The goal is a mean nearest-neighbour distance of 2.4378 Å for Ge4SeS7 (P3m1), within 0.0020 Å. We vary the biaxial strain in the (0001) plane and calculate each setting with PBE+D3(BJ) in GPAW. The workflow accepts only 0, +1, +2 and +3 % as settings, so the answer has to come from this list.

We start at 0 % and get 2.4292 Å. So far the result is too low. We know that stretching a crystal usually moves its atoms apart, so the next run uses +2 % and gives 2.4501 Å.

The linear estimate from the last two runs points to about +0.8 %, so we run the nearest setting, +1 %, and get 2.4389 Å. With this result inside the tolerance, the search is complete.